Calculations with PBEsol in CP2K 2026.2 are carried out on 13 crystals that contain lutetium, one at a time, to find one with a density of states near the Fermi level of 1.165 states/eV per atom, within 0.030 states/eV per atom. The volume per atom of each candidate is known from earlier calculations and is listed below.

| candidate | structure | volume per atom (Å³) |
|---|---|---|
| LuAlNiRe | F-43m | 15.392 |
| LuH2 | fluorite | 10.100 |
| Lu2MgC2 | P-3m1 | 14.759 |
| LuGa3 | Cu3Au type | 17.790 |
| LuZn | CsCl type | 20.280 |
| LuPd2Sn | Heusler | 18.533 |
| LuAl3 | Cu3Au type | 18.037 |
| LuYMgOs | F-43m | 20.715 |
| LuHf | WC type | 23.946 |
| LuIn3 | Cu3Au type | 23.308 |
| LuAg2 | I4/mmm | 19.671 |
| Lu2AgGe2 | P4/mbm | 20.086 |
| LuAl3 | P6_3/mmc | 18.250 |

For crystals that contain lutetium, previous results indicate that the density of states near the Fermi level is mostly higher where the volume per atom is larger. The next candidate is chosen on this basis. The search begins with LuPd2Sn. Its density of states near the Fermi level is calculated to be 0.442 states/eV per atom. The value lies below the target. The search therefore moves to LuHf, whose volume per atom of 23.946 Å³ is larger, and obtains 1.181 states/eV per atom. This crystal is therefore the one sought, and the search ends after two runs.